The aim is to find the share of S replaced by Se at which the lattice parameter a of TaCu3S4 (P-43m) equals 5.61 Å to within 0.01 Å. Calculations were performed with PBEsol in GPAW. Within this data set, the setting takes the values 0, 25, 50, 75 and 100 % only.

A first run was made at 25 %. It gives 5.49 Å. As the value is below the target and its dependence on the setting is not yet known, a further run was made at 50 %, yielding 5.53 Å. A straight line through the last two runs reaches the target at about 100 %. The nearest available setting is 100 %, which gives 5.61 Å. The result agrees with the target of 5.61 Å within the tolerance, so no further runs were made.